### Candidate search for a given formation energy among crystals of space group P-6m2

Which of 13 crystals of space group P-6m2 has a formation energy of −0.24 eV/atom, within 0.03 eV/atom? The formation energy is calculated with PBE in VASP for one candidate at a time.

For each candidate the mean atomic mass is known in advance:

```
candidate   mean atomic mass (u)
TaW2N3                        98
Rh6GePb                      112
ZrCr6AlSn5                    79
Pt4Si3Ge3                    108
Ru4WMo3                      109
Sc2GaInO6                     37
YBe2BrN2                      36
W2Mo3N5                       73
Fe2BiP                        88
Zr4AlInC2                     66
TiMo3N4                       49
V3AlFe12                      53
NiPdRu2Si2                    71
```

The choice relies on earlier results for crystals of space group P-6m2: where the mean atomic mass is higher, the formation energy is mostly higher.

Candidate 1, Fe2BiP: formation energy 0.07 eV/atom. Too high. Next is ZrCr6AlSn5, with the lower mean atomic mass of 79 u, giving 0.05 eV/atom. Above target. Zr4AlInC2, whose mean atomic mass is lower at 66 u, gives −0.73 eV/atom. Linear estimate: target at mean atomic mass ≈ 74 u. The closest remaining candidate, W2Mo3N5 at 73 u, gives −0.24 eV/atom. This crystal satisfies the search for −0.24 eV/atom. Total: four runs.